Tuning the volume per atom of Al3In3As2P4 (Cm) by biaxial strain in the (010) plane

Using VASP with PBEsol, the search determines the biaxial strain in the (010) plane at which the volume per atom of Al3In3As2P4 (Cm) equals 24.1 Å³, within a tolerance of 0.1 Å³. No runs can be made between the listed settings, which are -0.8, 0, +0.8 and +1.6 %.

The initial run is made at 0 % and returns 23.6 Å³. The latest result is too low. The next setting is taken from the side indicated by the fact that stretching a crystal usually gives it more volume, so the search proceeds to +0.8 %, where the value is 23.9 Å³. The linear estimate from the last two runs is about +1.33 %. Taking the nearest available setting, +1.6 %, the calculation gives 24.1 Å³. The value is close enough to the target, and the workflow ends the search at this point.